Among 11 crystals of space group R-3 that contain oxygen, one with a mean nearest-neighbour distance of 1.991 Å is sought, within 0.020 Å. The candidates are calculated one by one with r2SCAN in VASP 6.6.1. The mean atomic masses of all candidates are known in advance. They are shown below.

```
candidate  mean atomic mass (u)
Y3ScO6                     40.8
LiSbO3                     35.3
LaNbSn2O6                  56.5
Na2MgC2O6                  17.3
LaMnO3                     48.4
YSc2AlO6                   30.2
RbAlC2O6                   23.2
La2TiSnO6                  54.0
CsAlC2O6                   28.0
Li2MgC2O6                  14.4
KAlC2O6                    18.6
```

For crystals of space group R-3 that contain oxygen, earlier data link mean atomic mass and mean nearest-neighbour distance. A higher mean atomic mass mostly comes with a larger mean nearest-neighbour distance. The search follows this link. For La2TiSnO6, the first candidate, the mean nearest-neighbour distance is 2.101 Å. This is too high. So a crystal with a lower mean atomic mass is next: LaMnO3, with 48.4 u. It gives 2.024 Å. The value exceeds the target. The search moves to a lower mean atomic mass. Y3ScO6 has 40.8 u and gives 2.154 Å. The result for Y3ScO6 moved away from the target, against the rule of thumb. So the mean atomic mass is not all that counts. The search goes on. With the result too high, the search moves to LiSbO3, whose mean atomic mass is 35.3 u, a lower value. It yields 1.993 Å. This crystal reaches 1.991 Å within the tolerance. The search stops here.